For Ti (fcc), we look for the thickness of a film with (001) faces that gives a mean nearest-neighbour distance of 2.6922 Å, to within 0.0060 Å. Each run is a PBEsol calculation in Quantum ESPRESSO 7.5. Only the settings 4.1, 8.1, 12.2 and 16.2 Å are open to calculation, and no values in between can be tried.

At 16.2 Å, the starting point, the result is 2.8068 Å.

Starting at an end of the range gave a value that was too high. That leaves a single direction to search in, and the next choice is 12.2 Å. It yields 2.7923 Å.

Since we are closer but not yet there, the next run goes further, to 4.1 Å. It gives 2.6919 Å.

That is close enough to the target of 2.6922 Å, so we stop.

Here are all the runs from this section, arranged in the order in which they were performed.

```
thickness (Å)  mean nearest-neighbour distance (Å)
16.2                                        2.8068
12.2                                        2.7923
4.1                                         2.6919
```